Calculations with PBEsol in VASP 6.6.1 are used to determine the pressure at which the lattice parameter b of AlGa2P3 (Cm) comes to 3.8001 Å, within a tolerance of 0.0030 Å. The settings available for the runs are limited to 0, 1, 2, 3 and 4 GPa.

At 4 GPa, the initial run gives a value of 3.7870 Å. The result up to this point is too low. It is known that pressure usually shortens the lattice parameters, so the setting has to be shifted accordingly, and with 3 GPa the calculation gives 3.8000 Å. The result is close enough to the target value of 3.8001 Å to fall within the tolerance, and the search is complete after two runs.